Which pressure puts the mean nearest-neighbour distance of YScAl2O6 (P-3m1) at 1.919 Å, within 0.002 Å? Calculations with MACE-MPA-0 in MACE settle it. Runs are only available at 0, 2.5, 5 and 10 GPa.

First run at 10 GPa, result 1.904 Å. Since pressure usually brings the atoms closer together and the value so far is too low, 5 GPa is the next setting to try. It gives 1.919 Å. That meets the target of 1.919 Å within the tolerance, so no further runs are needed.